## Volume per atom of Pd3Pt2IrGe3 (Pm) as a function of biaxial strain in the (010) plane

This section determines the biaxial strain in the (010) plane at which the volume per atom of Pd3Pt2IrGe3 (Pm) reaches 14.867 Å³, within 0.030 Å³. The question is answered by calculations with PBEsol in VASP. For this purpose, computations are limited to the values -3, -1.5, 0, +1.5 and +3 %.

At 0 %, the first run produces a value of 15.041 Å³.

The result so far is too high. The relation that stretching a crystal usually gives it more volume determines the side on which the search continues, and the calculation at -1.5 % yields 14.942 Å³.

The last two runs, joined by a straight line, indicate the target at roughly -2.6 %. The closest setting that can be used is -3 %, where the result is 14.812 Å³.

No available setting reproduces the target of 14.867 Å³ within the tolerance. It lies between the results for the neighbouring settings -3 % and -1.5 %, of which -3 % comes closer, giving 14.812 Å³. A straight line through the two results reaches the target at approximately -2.4 %.

All of the runs are collected below, in the sequence in which they were made.

| strain (%) | volume per atom (Å³) |
|---|---|
| 0 | 15.041 |
| -1.5 | 14.942 |
| -3 | 14.812 |